This page follows a search among 12 crystals of space group Pm for a maximum zone-centre phonon frequency without LO shift of 284.73 cm⁻¹, within 20.00 cm⁻¹. Each candidate gets its own PET-OMat-S calculation in UPET. Earlier calculations give the mean nearest-neighbour distance for every candidate, as the following table shows.

```
candidate    mean nearest-neighbour distance (Å)
VGeN2F2                                    1.896
ZnSn5Se5S                                  2.659
CoNi4Pt3Si8                                2.326
Pd8Si7Ge                                   2.462
Ni3Pt3SiGe2                                2.382
AlGa2AuP4                                  2.378
Fe3Co2Ni6Pd                                2.475
CoNiRu6Si4                                 2.421
GaInSbN                                    2.189
ScAl2GaN4                                  1.927
TiCo2PtSi4                                 2.351
YAlN2                                      2.098
```

Earlier results for crystals of space group Pm show that those with a larger mean nearest-neighbour distance mostly have a lower maximum zone-centre phonon frequency without LO shift. We use this to guide the choice.

1. First comes GaInSbN, with a result of 658.04 cm⁻¹.
2. We need a lower result, so we take ZnSn5Se5S, with a larger mean nearest-neighbour distance of 2.659 Å. The calculation gives 242.82 cm⁻¹.
3. The value falls short, and Fe3Co2Ni6Pd (mean nearest-neighbour distance 2.475 Å, which is smaller) comes next, giving 280.77 cm⁻¹.

This crystal matches the target of 284.73 cm⁻¹, and the search ends.